# Screening crystals that contain niobium for a target effective hole mass

We have 9 crystals that contain niobium and want one whose effective hole mass is 0.858 mₑ, give or take 0.060 mₑ. The effective hole mass is calculated with the unnamed plane-wave code at the r2SCAN level, one crystal at a time.

Here is the band gap of each candidate, as found in earlier calculations.

```
candidate             band gap (eV)
NbAu3Se2S2 (Cmm2)             0.672
NbAuN2 (R-3m)                 0.367
ScNbO4 (Cmmm)                 2.579
Sr5Ta2Nb2O15 (P-3m1)          3.656
Nb2O5 (C2/c)                  3.053
Na2Nb2S3O3 (R3)               1.360
Rb2KTaNb2O9 (P3m1)            2.846
Na3NbSe4 (I-43m)              1.581
LiNbO3 (R-3)                  4.429
```

For crystals that contain niobium, earlier results suggest that the effective hole mass is mostly larger where the band gap is larger. This is our guide in choosing the next candidate.

We begin with Rb2KTaNb2O9, which gives an effective hole mass of 1.698 mₑ. That is too high, so we pick a crystal with a smaller band gap: Na2Nb2S3O3, whose band gap is 1.360 eV. It gives 0.887 mₑ. That is close enough to the target of 0.858 mₑ, so the search ends with this crystal.